The aim is the biaxial strain in the (001) plane at which Mg2Zn2TeSe3 (Fmm2) has a mean nearest-neighbour distance of 2.5573 Å (tolerance 0.0010 Å). Runs were done with SevenNet-0 in SevenNet 0.13.0. The setting can only take the values -1.5, -0.75, 0, +0.75 and +1.5 %.

A first run at 0 % yields 2.5459 Å. The last value is too low, and stretching a crystal usually moves its atoms apart. The next setting is therefore +0.75 %, with a result of 2.5512 Å. The last two runs, joined by a straight line, reach the target at roughly +1.61 %. At +1.5 %, the nearest possible setting, the result is 2.5567 Å. This meets the target within the tolerance. Total: three runs.